A formation energy of −0.87 eV/atom, to within 0.09 eV/atom, is wanted from among 15 crystals that contain magnesium. The formation energy is worked out in MACE with MACE-MPA-0+D3(BJ), one crystal at a time. Each candidate's mean atomic mass is known beforehand. The values are as follows.

```
candidate           mean atomic mass (u)
Mg3Zn2Pb3S8 (C2/m)                 67.61
MgHgTeSe (R3m)                    107.87
MgCdS2 (P3m1)                      50.21
Mg5CdO6 (Cm)                       27.49
Mg3N2 (R-3c)                       20.19
MgGa2O4 (spinel)                   32.54
MgSiSb2 (Pna2_1)                   73.98
Mg3Zn2CdO6 (P3m1)                  34.34
Mg2TiSnO6 (R3)                     31.12
MgZnO2 (R3m)                       30.42
MgAl2O4 (spinel)                   20.32
Mg3Zn3Se4O2 (R32)                  51.41
Mg5ZnO6 (P31m)                     23.57
MgSiO3 (Cmcm)                      20.08
MgZnS2 (P-4m2)                     38.45
```

Earlier results suggest a rule for crystals that contain magnesium. Those with a higher mean atomic mass mostly show a higher formation energy, and the next candidate is picked accordingly.

1. The search starts with MgHgTeSe, whose formation energy comes out at −0.58 eV/atom.
2. Above the target, so the search moves to a lower mean atomic mass. Mg3Zn2Pb3S8, with 67.61 u, gives −0.93 eV/atom.

This crystal is the one sought. The search is complete after two runs.